**Finding the share of Te replaced by S that gives Bi2Sb2Te3Se3 (Cm) a chosen lattice parameter b**

The question here is at which share of Te replaced by S the lattice parameter b of Bi2Sb2Te3Se3 (Cm) reaches 4.204 Å, within 0.009 Å. We answer it with calculations using PET-MAD-S 1.6+D3(BJ) in UPET. Keep in mind that runs exist for 0, 33.3, 66.7 and 100 % only.

Starting at 66.7 %, we obtain 4.098 Å. That is too low, and one run alone does not show which way to go, so a second run is made at 100 %. It gives 4.031 Å. A straight line through the two latest points meets the target at roughly 14 %, so the next run is at the nearest available setting, 0 %. It yields 4.209 Å. The result lies within the tolerance, and no further runs are needed.